### Selecting a crystal with a set formation energy from crystals that contain hafnium

Task: find which of 11 crystals that contain hafnium has a formation energy of -1.46 eV/atom, within 0.09 eV/atom. The formation energy is calculated for one candidate at a time with PBEsol in VASP 6.6.1. The mean atomic mass of each candidate is already known:

| candidate | mean atomic mass (u) |
|---|---|
| ScHfMn4 (F-43m) | 74 |
| Ba2Hf2N3F3 (P-4m2) | 73 |
| Hf2Ti2VN5 (Imm2) | 57 |
| ZrHfMoN3 (P-3m1) | 68 |
| Hf3Ti2N5 (Immm) | 70 |
| Hf2SiSnO8 (Cmm2) | 53 |
| HfAlGaMoO8 (Cm) | 42 |
| Hf5TiC2N4 (P-3m1) | 85 |
| BaSrHfTiO6 (P4/nmm) | 55 |
| Hf4Si4P2ICl (I4mm) | 88 |
| Hf7NbSi8 (Pmmm) | 98 |

The choice is guided by earlier results for crystals that contain hafnium: a higher mean atomic mass there mostly comes with a higher formation energy. The search starts with Hf2Ti2VN5, whose formation energy comes out as -1.77 eV/atom. The result lies below the target, so the search moves to a higher mean atomic mass. ZrHfMoN3, at 68 u, gives -1.42 eV/atom. This crystal is the one sought, and the search ends.